The task is to find which of 8 crystals of space group Pmn2_1 that contain sulfur has a band gap of 2.0 eV, within 0.1 eV. The band gap is calculated for one candidate at a time with HSEsol in VASP. All structures were first relaxed with PBEsol and then used as they were. The following table gives the known mean atomic mass of each candidate.

| candidate | mean atomic mass (u) |
|---|---|
| GaInS2 | 62.17 |
| Cu2BiSbS4 | 73.26 |
| FeSeS | 55.63 |
| Li2CdSnS4 | 46.66 |
| Li2CdGeS4 | 40.90 |
| FeTeS | 71.83 |
| Cu2ZnSnS4 | 54.93 |
| Pb2SeS | 131.36 |

For crystals of space group Pmn2_1 that contain sulfur, earlier results suggest that the band gap is mostly smaller when the mean atomic mass is higher. The choice of candidates follows this trend. For the first candidate, Li2CdGeS4, the calculation gives 3.4 eV. The target lies below this result, so the search continues with Cu2BiSbS4, which has a higher mean atomic mass of 73.26 u. It yields 1.4 eV. A linear estimate based on the last two results points to a mean atomic mass of about 63.55 u. The nearest candidate still available is GaInS2, with 62.17 u. It gives 2.0 eV. With 2.0 eV, GaInS2 meets the target. In total we needed three runs.